Tuning the volume per atom of InSb (zinc blende) by share of In replaced by Ga

The question is at which share of In replaced by Ga the volume per atom of InSb (zinc blende) reaches 31.57 Å³, to within 0.30 Å³. We answer it by calculation with PBE in VASP. We should keep in mind that runs can only be made at the following settings: 0, 25, 50, 75 and 100 %.

The first calculation is done at 0 %. It gives 36.55 Å³. With the first run at one end of the range and its value too high, there is only one direction left to search. 25 % comes next and yields 34.85 Å³.

A straight line through the last two runs reaches the target at about 73 %. The nearest available setting is 75 %, and it gives 31.62 Å³. With this the target of 31.57 Å³ is reached within the tolerance, and the search ends after three runs.